Search over share of As replaced by P for a target mean nearest-neighbour distance of Al4SbAs3 (Cm)

For Al4SbAs3 (Cm), the share of As replaced by P is varied until the mean nearest-neighbour distance comes to 2.433 Å, within 0.004 Å. The calculations use PBE in VASP. Calculations are limited to 0, 33.3, 66.7 and 100 %.

At 100 %, the result is 2.415 Å.

Because the first run sat at the edge of the range and its value was too low, the search can only move in one direction. 66.7 % is next and yields 2.433 Å. That meets the target of 2.433 Å. Search complete.